Calculations with PBEsol0 in VASP 6.6.1 search 12 crystals of three elements for a band gap of 5.72 eV, within 0.20 eV. One candidate is calculated at a time. All structures were first relaxed with PBEsol. The values were then calculated on these structures. Each candidate's mean atomic mass is known beforehand, as listed below.

| candidate | structure | mean atomic mass (u) |
|---|---|---|
| Al4AsP3 | Amm2 | 34 |
| Ga5InAs6 | P3m1 | 76 |
| HfPbO3 | P4mm | 87 |
| GaAl3As4 | P-43m | 56 |
| MgHgO2 | P3m1 | 64 |
| Ga3SbAs2 | I-4m2 | 80 |
| Y3ScO6 | R3 | 41 |
| NaMgAs | P4/nmm | 41 |
| NaMgSb | P4/nmm | 56 |
| Si2GeN4 | P2_1/m | 26 |
| TiGeO4 | P-3m1 | 31 |
| SiGeSn2 | R3m | 85 |

Earlier results for crystals of three elements suggest a rule. A higher mean atomic mass mostly comes with a smaller band gap. Candidates were chosen with this in mind. MgHgO2 is calculated first. Its band gap comes out as 1.59 eV. This is too low. A crystal with a lower mean atomic mass is next. This is Si2GeN4, with a mean atomic mass of 26 u. It gives 5.82 eV. This is the crystal that was looked for. No further crystals were checked.